## Locating a desired band gap among crystals of space group R3 that contain nitrogen

To find a crystal with a band gap of 3.187 eV (tolerance 0.100 eV) among 9 crystals of space group R3 that contain nitrogen, we calculated candidates individually with r2SCAN in VASP. Prior to these calculations, all structures were relaxed with PBEsol. Each candidate's mean atomic mass, known in advance, appears in the table below.

\begin{tabular}{lr}
\hline
candidate & mean atomic mass (u) \\
\hline
Si3Pb3N8 & 58 \\
Zr3Ge3N8 & 43 \\
SrHfC3N6 & 35 \\
Hf3Ge3N8 & 62 \\
Zr3Si3N8 & 34 \\
TaWMoN3 & 84 \\
AlGa5N6 & 38 \\
Ta5NbN6 & 90 \\
Ge3Sn3N8 & 49 \\
\hline
\end{tabular}

For crystals of space group R3 that contain nitrogen, earlier results indicate that the band gap is mostly smaller where the mean atomic mass is higher. This served as a guide in the search.

1. We began with TaWMoN3, whose band gap comes out as 0.000 eV.
2. Next, Zr3Ge3N8 was chosen for its lower mean atomic mass of 43 u, since the previous value was too low. It yields 2.640 eV.
3. Following the linear estimate of about 35 u for the mean atomic mass, the next candidate was SrHfC3N6 (35 u), which yields 4.039 eV.
4. Assuming a linear relation between the last two points, the target corresponds to a mean atomic mass of roughly 40 u. Among the candidates left, AlGa5N6 is closest at 38 u, and it yields 2.743 eV.

With the results in hand and the search rule applied, the wanted crystal is expected to have a mean atomic mass between 35 u and 38 u. Among the candidates not yet tried, none lies in that range, and the search therefore ends here. The closest value was found for AlGa5N6, namely 2.743 eV.